Task: find the strain along [010] under uniaxial stress at which TaMo5 (P2/m) has a density of 11.332 g/cm³ (tolerance 0.010 g/cm³). Calculations are run with EAM in LAMMPS 22 Jul 2025. No settings other than -1.5, 0, +1.5 and +3 % can be run.

Run 1, at 0 %: 11.472 g/cm³. The value so far is too high. Since stretching a crystal usually lowers its density, the next setting was taken on the side this indicates: +1.5 %, which gave 11.403 g/cm³. The linear estimate is about +3.0 %. Nearest setting: +3 %. Result: 11.330 g/cm³. The value is within the tolerance, and the search was stopped here, after three runs.